### Target volume per atom of Ba2ZrTiO6 (P4/mmm): search over strain along [110] under uniaxial stress

The volume per atom of Ba2ZrTiO6 (P4/mmm) is to reach 14.42 Å³, within 0.01 Å³, by choice of the strain along [110] under uniaxial stress. Runs use MACE-MPA-0 in MACE 0.3.16. Calculations can be run at -1.5, -0.75, 0, +0.75 and +1.5 % only.

The search starts at 0 %, with a result of 14.31 Å³.

So far the result is too low, and because stretching a crystal usually gives it more volume, the search moves to +1.5 %: 14.42 Å³. This meets the target within the tolerance. The search ends after two runs.